**The uniaxial stress of BaMoP2O8 (C2/m) as a function of strain along [001] under uniaxial stress: search for the target value**

For BaMoP2O8 (C2/m), the strain along [001] under uniaxial stress giving a uniaxial stress of -1.78 GPa within 0.20 GPa is located with PBEsol calculations in VASP 6.6.1. The settings available for runs are limited to -2, -1, +1 and +2 %.

At +2 %, a value of 1.60 GPa is obtained.

It is known that more stretching needs more tensile stress. With the current value too high, +1 % was therefore chosen next, and 0.80 GPa was obtained.

From a straight line through the last two results, the target is expected at about -2.2 %. The run at -2 %, the nearest possible, gives -1.68 GPa.

This is within the tolerance, and the search ends.